This part of the data set looks for a crystal among 11 crystals of three elements whose effective electron mass is 0.333 mₑ, to within 0.020 mₑ. Candidates are calculated one after the other with PBE+D3(BJ) in CP2K 2026.2. For each candidate, the minimum direct gap is already available from earlier calculations and is collected in the table that follows.

| candidate | minimum direct gap (eV) |
|---|---|
| ZnSn7O8 (Cm) | 0.95 |
| Cd2TeSe (P-4m2) | 0.46 |
| Li2ClF (P4/mmm) | 6.79 |
| LuBO3 (R-3c) | 5.55 |
| Mg4ZnO5 (I4/m) | 3.63 |
| KMgF3 (cubic perovskite) | 7.46 |
| NaIF2 (R-3m) | 2.50 |
| Al4Sb3As (Amm2) | 0.51 |
| CsRbBr2 (P4/mmm) | 4.11 |
| RbLaS2 (R-3m) | 2.68 |
| CaH2O2 (P-3m1) | 4.25 |

Among crystals of three elements, earlier results indicate that a larger minimum direct gap mostly goes with a larger effective electron mass, so the search was steered by the minimum direct gap of each candidate. Calculating Mg4ZnO5 first yields an effective electron mass of 0.311 mₑ. Being below the target, this calls for a larger minimum direct gap. The next candidate is therefore CsRbBr2, whose minimum direct gap of 4.11 eV leads to 0.332 mₑ. With this the search ended, since this crystal meets the target of 0.333 mₑ, after two runs in total.